Tuning the uniaxial stress of SiGe (Cm) by strain along [010] under uniaxial stress

This section asks which strain along [010] under uniaxial stress gives SiGe (Cm) a uniaxial stress of -1.05 GPa, within 0.08 GPa, and answers it with CHGNet 0.3.0 calculations in the chgnet package. Calculations can be done at -2.4, -1.2, +1.2 and +2.4 % and at no other setting.

A first calculation at -1.2 % yields -0.54 GPa. It is known that more stretching needs more tensile stress. With the current value too high, the search continues at -2.4 %, which yields -1.04 GPa. The result lies close enough to -1.05 GPa, so the search stops after two runs.